The task is to find the biaxial strain in its plane at which Sb2Te2Se (single layer) has a film height of 7.27 Å, to within 0.01 Å. The answer is sought through PBEsol calculations in GPAW. Only the settings -0.8, 0, +0.8 and +1.6 % may be used for the runs.

The search begins at 0 %, which gives 7.22 Å.

With the value too low and only one run available, the direction is unknown, and a second run at -0.8 % returns 7.27 Å. This falls within the tolerance of the target, so the search ends.